The formation energy of crystals of space group I4mm and the search for a match

Which of 10 crystals of space group I4mm has a formation energy of −3.0774 eV/atom, within 0.1000 eV/atom? We calculate the formation energy for one candidate at a time, with PBE in CP2K. For each candidate, the table shows its known mean atomic mass.

```
candidate   mean atomic mass (u)
HfMoGe                     115.7
ScIrSi3                     64.3
AlCuAg                      66.1
MgSn4Te4Se                 108.9
NaLuVO4                     44.7
InAuSn                     143.5
BaSrTi2O6                   41.7
SrSc2HfGe2                  83.5
Hf4Ti3C3N4                  67.8
BaSrNbO4                    54.6
```

The choice follows a trend seen in earlier results for crystals of space group I4mm. In these crystals, the formation energy mostly rises with the mean atomic mass. A higher mean atomic mass usually means a higher formation energy.

The first candidate is NaLuVO4. Its formation energy comes out at −2.5476 eV/atom.

To bring the value down, we need a lower mean atomic mass. BaSrTi2O6 has 41.7 u and gives −3.1193 eV/atom.

This is the crystal the search was looking for.